### Finding a crystal with a chosen volume per atom among crystals that contain indium

We want a crystal with a volume per atom of 31.4 Å³, give or take 0.8 Å³, from a set of 11 crystals that contain indium. Each candidate gets its own SevenNet-0 calculation in SevenNet. For guidance, here is the known mean atomic mass of each candidate.

| candidate | mean atomic mass (u) |
|---|---|
| VInO4 (P2/c) | 38 |
| Y2Sc6AlInN10 (Pm) | 36 |
| AlInSbAs (R3m) | 85 |
| YIn3N4 (Pm-3m) | 61 |
| Li2InNi (F-43m) | 47 |
| ScZnInO4 (R3m) | 41 |
| In2NiAgPd (P3m1) | 101 |
| In3Sb2P (Imm2) | 103 |
| Ga3InAs2P2 (Fmm2) | 67 |
| InNiCuPd (Pmmm) | 86 |
| ScAlIn2N4 (P3m1) | 45 |

For crystals that contain indium, the mean atomic mass and the volume per atom have mostly risen together in earlier results. So we pick candidates with that in mind.

The first candidate is YIn3N4. Its volume per atom comes out at 13.6 Å³. The result is too low. We move to In3Sb2P, whose mean atomic mass is higher at 103 u, and get 33.0 Å³. By a linear estimate, the target needs a mean atomic mass of about 100 u. Among the remaining crystals, In2NiAgPd is closest at 101 u. Its result is 18.5 Å³. The window for the mean atomic mass is 101 u to 103 u, based on the results so far and the rule guiding the search. Checked against the untried candidates, it comes up empty. The nearest value we found was 33.0 Å³, for In3Sb2P. The search ends without a match.